A target uniaxial stress for HfSiC2 (R3m) and the strain along [0001] under uniaxial stress that yields it

This search concerns HfSiC2 (R3m). We want its uniaxial stress to come to -4.7 GPa, within 0.6 GPa, by choosing the strain along [0001] under uniaxial stress. Each setting is calculated with PBEsol in Quantum ESPRESSO. The runs are limited to -2, -1, +1 and +2 %.

A first run at -2 % gives -6.4 GPa. So far the result is too low. Since more stretching needs more tensile stress, we move to -1 %. The result is -3.2 GPa. The target, -4.7 GPa, falls between the results for -2 % and -1 %. No setting lies between these two. Neither result is close enough. The best available is -1 %, which gives -3.2 GPa. Linear interpolation puts the target at about -1.5 %.